Pressure required for a given lattice parameter c of LaScAl2O6 (Imm2)

Question: at which pressure does the lattice parameter c of LaScAl2O6 (Imm2) reach 5.243 Å, within 0.002 Å? Calculations with MACE-MPA-0 in MACE are used to answer it. Only the settings 0, 1.5, 3 and 4.5 GPa are accessible to the calculations.

At 0 GPa, the first calculation yields 5.254 Å. So far the result is too high. It is known that pressure usually shortens the lattice parameters. The next setting is therefore 3 GPa, and it yields 5.232 Å. A straight line through the last two runs reaches the target at about 1.5 GPa. The nearest available setting is 1.5 GPa, which gives 5.242 Å. With this result inside the tolerance of the target, the search is complete.

All runs are collected in the following table in chronological order.

```
pressure (GPa)	c (Å)
0	5.254
3	5.232
1.5	5.242
```